Runs with PBE in Quantum ESPRESSO 7.5 are used to pin down the pressure at which the minimum direct gap of HfGeO4 (P-4m2) equals 1.12 eV, to within 0.02 eV. We can run at 0, 4, 8 and 16 GPa and at no other settings.

At 0 GPa the calculation returns 1.03 eV. As the opening run used the end-most setting and the result was too low, the search can only go one way from here. 8 GPa gave 1.21 eV. By a linear estimate the target sits at about 4.0 GPa, so the next run is at the nearest available setting, 4 GPa. Result: 1.12 eV. That is near enough to 1.12 eV. Search finished after three runs.